**Finding the strain along [1-100] under uniaxial stress that gives Sc2GaInO6 (R3) its target band gap**

The question for Sc2GaInO6 (R3) is at which strain along [1-100] under uniaxial stress its band gap reaches 3.85 eV, within 0.01 eV. We answer it with r2SCAN calculations in the unnamed plane-wave code. Keep in mind that the calculations can only be done at -1.5, 0, +1.5 and +3 %.

We start at 0 % and get 3.96 eV.

Since the result is too high and a single run gives no direction, we add a run at +3 %, which gives 3.85 eV.

Close enough to the target of 3.85 eV, so we are done after two runs.